**Setting the mean nearest-neighbour distance of TaN (WC type) by share of Ta replaced by V**

Using UPET 0.3.1 at the PET-MAD-S 1.6 level, we searched for the share of Ta replaced by V giving TaN (WC type) a mean nearest-neighbour distance of 2.17 Å, within 0.01 Å. The settings open to us are limited to 0, 33.3, 66.7 and 100 %.

Starting at 66.7 %, we obtain 2.10 Å. Too low, but a single run gives no direction, so we added a run at 100 %. It gives 2.06 Å. Linearly, the target should lie near 8 %. The closest setting available is 0 %, and it gives 2.22 Å. From the last two runs, a linear estimate gives roughly 31 %. The run at 33.3 %, the closest available, yields 2.17 Å. That meets the tolerance, and the search finishes after four runs.